### Substitution energy among point defects in crystals that contain silicon

Our aim was to find a candidate among 11 point defects in crystals that contain silicon with a substitution energy within 0.2 eV of 1.0 eV. The calculations were done one crystal at a time in the unnamed plane-wave code with PBEsol.

The table below lists the change in volume per atom of each candidate, taken from earlier calculations.

```
candidate    crystal structure                      defect  change in volume (%)
Si2Ge7Sn                   R3m  As-doped, cell of 30 atoms                  0.59
Co2PdPtSi4                  Pm  Zn-doped, cell of 32 atoms                  1.38
RuSi                     P2_13  Rh-doped, cell of 32 atoms                  0.07
Cu2HgSiTe4               I-42m  Bi-doped, cell of 32 atoms                  0.45
ZrCo2Si2                I4/mmm  Bi-doped, cell of 25 atoms                  2.65
Ni2Si3                P6_3/mmc  Pt-doped, cell of 30 atoms                  2.00
Mg2Si2AsP3                  C2  Sb-doped, cell of 32 atoms                  2.15
SiO2                  P4_2/mnm  Zn-doped, cell of 24 atoms                  3.87
Zr3TiPt4Si4                 Pm  Pd-doped, cell of 24 atoms                 −0.03
Co2Si                     Pnma  Ni-doped, cell of 24 atoms                  0.28
ThSiS                   I4/mmm  Ge-doped, cell of 30 atoms                  0.26
```

Our choice was guided by earlier results for point defects in crystals that contain silicon, where those with a larger change in volume per atom mostly also have a higher substitution energy.

First we calculated Ge-doped ThSiS: −0.2 eV. That falls short of the target. Moving to a larger change in volume per atom, we tried As-doped Si2Ge7Sn at 0.59 %, which gives 0.6 eV. This is lower than we want, so we went to Pt-doped Ni2Si3, whose change in volume per atom of 2.00 % is larger. We get −0.1 eV. With Pt-doped Ni2Si3 the value moved the wrong way, even though the rule of thumb said otherwise. The change in volume per atom alone does not settle it, so we went on. To raise the value, the next candidate has a larger change in volume per atom. This is Bi-doped ZrCo2Si2 at 2.65 %, giving 4.5 eV. From a straight line through the last two results, the target lies at a change in volume per atom of about 2.16 %. The nearest candidate left is Sb-doped Mg2Si2AsP3, with 2.15 %, giving 1.1 eV. Since this is within the tolerance of the target, we can stop here.